We sought the pressure at which the minimum direct gap of NaLi2Sb (Heusler) reaches 2.48 eV, within 0.02 eV, using PBEsol calculations in GPAW 26.7.0. Within this study, runs can be made at 0, 2.5, 5 and 7.5 GPa and at no other setting.

We started at 0 GPa, which gives 1.72 eV. 2.5 GPa was tried next, because the first run, made at the end of the range of settings, gave a value that was too low and left candidates on one side only. It gave 2.12 eV. Linear estimation from the last two results places the target near 4.7 GPa, so we ran 5 GPa, which yields 2.47 eV. Since this result is within the tolerance, no further runs were needed. In total, the search took three runs.

Below, each run discussed in this section is listed in the sequence in which it was made.

```
pressure (GPa),minimum direct gap (eV)
0,1.72
2.5,2.12
5,2.47
```